Calculations with PBE in GPAW 26.7.0 are used to find the biaxial strain in the (010) plane at which the band gap of Ge2SeS (Pmn2_1) comes to 1.003 eV, within 0.020 eV. The atomic positions and cell shapes were taken from rev-vdW-DF2 relaxations done beforehand. The available runs cover 0, +0.8, +1.6 and +2.4 % and nothing in between.

Starting from 0 %, the calculation gives 0.828 eV. With the first run at an extreme setting already falling short, the search can move in one direction only. It continues with +0.8 % and obtains 1.016 eV. With the target reached within the tolerance, no further runs are needed. In total the search took two runs. To hit 1.003 eV exactly, interpolation between the runs suggests a setting of about +0.745 %.